Which of 11 crystals that contain arsenic has a mean nearest-neighbour distance of 2.436 Å, within 0.010 Å? We calculated the mean nearest-neighbour distance with r2SCAN+rVV10 in the unnamed plane-wave code, one candidate at a time.

The known values of the mean atomic mass for the candidates are given in the following table.

| candidate | structure | mean atomic mass (u) |
|---|---|---|
| OsAsS | P2_1/c | 99 |
| Al2GaAs2P | Cm | 51 |
| Ga2In3As3P2 | R3m | 77 |
| RuAsS | P2_1/c | 69 |
| FeAsS | P2_1/c | 54 |
| AlGa3Bi2As2 | Cmm2 | 100 |
| GaInAs2 | P-4m2 | 84 |
| BaMg2As2 | P-3m1 | 67 |
| GaInSbAs | R3m | 95 |
| GaIn2AsP2 | Cc | 73 |
| NiAsO4 | I4_1md | 33 |

For crystals that contain arsenic, earlier results indicate that the mean nearest-neighbour distance is mostly larger where the mean atomic mass is higher. The search made use of this relation.

1. The search started with RuAsS, whose mean nearest-neighbour distance comes out as 2.328 Å.
2. Since the result is too low, Ga2In3As3P2, whose mean atomic mass is higher at 77 u, was calculated next, giving 2.488 Å.
3. Fitting a straight line to the last two points, the target corresponds to a mean atomic mass near 74 u. GaIn2AsP2, at 73 u, is the nearest candidate left and yields 2.439 Å.

This agrees with the target of 2.436 Å within the tolerance, so this crystal is the one sought, identified after three runs.